### Searching among crystals that contain tantalum for a prescribed density of states near the Fermi level

We seek, among 16 crystals that contain tantalum, a crystal with a density of states near the Fermi level of 0.25 states/eV per atom to within 0.03 states/eV per atom. Each candidate is calculated in turn with r2SCAN, using VASP. Before these calculations were made, the structures had been relaxed with a different method, LDA. The mean atomic mass is already known for every candidate and is listed in the table below.

```
candidate  structure  mean atomic mass (u)
TaSnPb2O6     P4/mmm                    81
TaMnAlPt       F-43m                   114
TiTa2NbC4       Cmmm                    69
TaWMoP3         P3m1                    92
TiTaNbC3        P3m1                    60
Ba2TaRuO6     P4/mmm                    65
TaCrWC         P-3m1                   107
TaVS5             Pm                    56
TaCrWP3         P3m1                    85
TaCuRh3W         R3m                   123
Ca2TaBiO6     P4/mmm                    57
TiTaW2          Cmm2                   149
HfTa2Fe       P4/mmm                   149
TiTaPb2O6     P4/mmm                    74
TiTaCo6       P4/mmm                    73
TaCo3CuW         R3m                   101
```

In earlier results for crystals that contain tantalum, the mean atomic mass and the density of states near the Fermi level have mostly risen together, so that a higher mean atomic mass points to a higher density of states near the Fermi level. This serves as a guide for the search.

We begin with TiTaW2, for which the calculation gives 1.03 states/eV per atom. The value is above the target, and the next candidate is therefore TiTaPb2O6, whose mean atomic mass of 74 u is lower. Its result is 0.27 states/eV per atom. That agrees with 0.25 states/eV per atom within the tolerance, so this crystal is the one we were looking for.